The aim is to find the biaxial strain in the (100) plane at which Mg2PN3 (Cmc2_1) has a mean nearest-neighbour distance of 1.7806 Å, within 0.0008 Å. The mean nearest-neighbour distance is calculated with PBEsol in VASP. The available settings are restricted to -2.4, -1.2, 0, +1.2 and +2.4 %.

The first run, at −2.4 %, gives 1.7740 Å. With the result too low, the search turns to the side indicated by physics: stretching a crystal usually moves its atoms apart. Accordingly, 0 % is run next and returns 1.7830 Å.

Fitting a straight line to the last two results puts the target near −0.6 %. The run is made at −1.2 %, the nearest available setting, and gives 1.7788 Å. No available setting meets the target. The neighbouring settings −1.2 % and 0 % give results on either side of 1.7806 Å, both outside the tolerance. Closest is −1.2 %, with 1.7788 Å. Linear interpolation between the two places the target at about −0.7 %.

All runs are collected in the following table in chronological order.

| strain (%) | mean nearest-neighbour distance (Å) |
|---|---|
| −2.4 | 1.7740 |
| 0 | 1.7830 |
| −1.2 | 1.7788 |